Matching a set band gap among crystals that contain silicon

This search goes through 11 crystals that contain silicon, one at a time, until one shows a band gap of 0.6 eV within 0.1 eV. Method: r2SCAN in VASP 6.6.1. Earlier calculations give the mean nearest-neighbour distance of every candidate:

| candidate | structure | mean nearest-neighbour distance (Å) |
|---|---|---|
| NiSi | C2/c | 2.34 |
| ZrSi3Ge2C2 | Pm | 2.04 |
| Ti3SiGe4 | P3m1 | 2.47 |
| Ti2WSiC4 | P3m1 | 1.96 |
| TiSiO4 | Pmn2_1 | 1.82 |
| HfTi7Si8 | Cm | 2.48 |
| SiGe3O8 | Immm | 1.83 |
| ZrTi3Si2Ge2 | Pm | 2.56 |
| SiGe | wurtzite | 2.40 |
| Si2Sn | Pm | 2.44 |
| SnSiO4 | R-3m | 1.68 |

In crystals that contain silicon, mean nearest-neighbour distance is a useful guide, since earlier results mostly pair a larger mean nearest-neighbour distance with a smaller band gap.

1. The first candidate is Si2Sn. Its band gap comes out as 0.4 eV.
2. That is below the target, so the next candidate should have a smaller mean nearest-neighbour distance: SiGe, whose mean nearest-neighbour distance is 2.40 Å. It gives 0.7 eV.

The search ends here, with this crystal as the answer.